Finding the biaxial strain in the (001) plane at which Li2PdH4 (I4/mmm) reaches a chosen strain normal to the plane

The question is at which biaxial strain in the (001) plane the strain normal to the plane of Li2PdH4 (I4/mmm) reaches 0.30 %, to within 0.06 %. We answer it by calculation with PBE in VASP. We should keep in mind that runs can only be made at the following settings: -3, -1.5, +1.5 and +3 %.

The first run, at -3 %, gives 0.74 %.

The value so far is too high. Since a crystal that is stretched in a plane usually gets thinner across it, the next setting should lie on the side this indicates, and so we take -1.5 %, which gives 0.33 %. The result is close enough to the target of 0.30 %, and no further runs are needed.